The aim here is to find the share of Ta replaced by Ag at which the formation energy of Ta5W3 (Im-3m) reaches 0.8827 eV/atom, within 0.0600 eV/atom. Calculations with PET-OMat-S in UPET provide the answer. Runs are available at 0, 60, 80 and 100 % and at no other settings.

To begin with, a run at 80 % gives 1.0276 eV/atom. This result is above the target, and one run alone cannot show which way the setting should move, so the next run is made at 0 %, giving −0.0603 eV/atom. A straight line through the last two runs reaches the target at about 69 %. The nearest available setting is 60 %, which gives 0.7411 eV/atom. Settings 60 % and 80 % sit next to each other in the available range, and the target of 0.8827 eV/atom falls between their results. Neither is close enough to count, however. The best that can be offered is 60 %, which gives 0.7411 eV/atom, together with a linear estimate of about 70 % for where the target would be reached.